At what pressure does HfTiS2O2 (Cmmm) reach a density of 5.88 g/cm³, within 0.03 g/cm³? To find out, I run calculations with PBE in CP2K. The calculations can be set up at 0, 4, 8, 12 and 16 GPa, and at no other settings.

The run at 8 GPa comes out at 6.02 g/cm³. The value so far is too high. Since pressure raises the density, the next run moves to 0 GPa, which gives 5.71 g/cm³. Linearly, the last two runs point to about 4.4 GPa. The run at 4 GPa, as close as the settings allow, gives 5.87 g/cm³. The target of 5.88 g/cm³ is now met within the tolerance, so the search ends after three runs.